At which biaxial strain in the (001) plane does the mean nearest-neighbour distance of Zn3P2 (P4_2/nmc) reach 2.339 Å, within 0.001 Å? Calculations with PET-OMAD-S in UPET answer the question. Calculations are available only at -1.6, -0.8, 0, +0.8 and +1.6 %.

The first run, at 0 %, gives 2.343 Å. The value found up to this point is too high. Stretching a crystal usually moves its atoms apart, so the search moves to −1.6 %, where the result is 2.335 Å. A straight line through the last two runs reaches the target at about −0.80 %. The nearest available setting is −0.8 %, which gives 2.339 Å. This meets the target of 2.339 Å within the tolerance, which ends the search.